I looked for the biaxial strain in the (010) plane at which the maximum zone-centre phonon frequency without LO shift of Ba2ScNbO6 (Amm2) comes to 858 cm⁻¹, within 6 cm⁻¹, using PBEsol in VASP. Runs are possible only at -4.5, -3, -1.5 and 0 %.

Run one, at 0 %: 735 cm⁻¹. With the first run at the limit of the range giving a value that was too low, every remaining setting lies on one side of it. Next in line was −3 %, which gave 816 cm⁻¹.

The last two runs give a linear estimate of about −4.6 %. The next run is at −4.5 %, the nearest setting, and gives 860 cm⁻¹. The result is within the tolerance. The search is finished after three runs.